The aim here is to find the biaxial strain in the (0001) plane at which the in-plane stress of LiBiO3 (R-3c) comes to −3.995 GPa, within 0.400 GPa. Each step is a PBE calculation run in Quantum ESPRESSO. Since calculations could be done at -2, -1, +1 and +2 % only, the question must be answered among these values.

The search opens with a run at +1 %, which gives 1.857 GPa.

The value so far is too high. Since more stretching needs more tensile stress, the next setting to try is −2 %, which gives −4.263 GPa.

The result is therefore acceptable and no further runs are needed.